Which of the films with (11-20) faces that contain phosphorus has the target ionisation energy?

Using SCAN in GPAW, we go through 8 films with (11-20) faces that contain phosphorus one by one, looking for an ionisation energy of 5.39 eV within 0.02 eV. For the structures, we relied on a prior relaxation with PBEsol.

Below is the band gap of each candidate, as found in earlier calculations.

```
candidate	crystal structure	film	band gap (eV)
Al2GaAsP2(11-20)	P3m1	3.9 Å	2.272
GaTlAsP(11-20)	R3m	6.2 Å	0.548
AlGa2As2P(11-20)	P3m1	7.9 Å	1.332
GaBP2(11-20)	P3m1	5.2 Å	0.229
Ga2AsP(11-20)	R3m	7.8 Å	1.317
AlGaSbP(11-20)	P3m1	12.3 Å	0.934
AlBPN(11-20)	R3m	9.5 Å	1.354
Al2GaAs2P(11-20)	P3m1	7.9 Å	1.406
```

Among films with (11-20) faces that contain phosphorus, a larger band gap has mostly gone with a higher ionisation energy in earlier results. We use that to guide the choice.

1. To start, we calculate Al2GaAs2P(11-20) and get 5.62 eV.
2. The result is too high, so the next band gap should be smaller. AlGaSbP(11-20) has 0.934 eV. It gives 4.92 eV.
3. A straight line through the last two results puts the target at a band gap of about 1.251 eV. Of the candidates left, Ga2AsP(11-20) comes nearest (1.317 eV), and it gives 5.39 eV.

With that, the crystal we were after is found, after three runs.